**Locating the strain along [110] under uniaxial stress at which CuBSe2 (I-42d) attains a prescribed band gap**

This section follows a search for the strain along [110] under uniaxial stress that gives CuBSe2 (I-42d) a band gap of 1.473 eV, within 0.010 eV, the band gap being calculated with rVV10 in Quantum ESPRESSO. It should be said that the structures were not relaxed in these calculations but had been relaxed beforehand with r2SCAN. It should be kept in mind that the available settings are restricted to -3, -1.5, 0, +1.5 and +3 %, and no calculation can be performed between or beyond them.

A first calculation at 0 % yields 1.453 eV. The value is below the target, and a single run leaves open which way to go. A further run is therefore made at +3 %, with the result 1.307 eV. This moved away from the target, so we turn to the other side and try -1.5 %, which gives 1.508 eV. Between -1.5 % and 0 % there is no further setting to try, and neither of them brings the result within the tolerance of the target. The closest approach is that of 0 %, which gives 1.453 eV. If the result varied linearly between the two, it would reach 1.473 eV at about -0.5 %.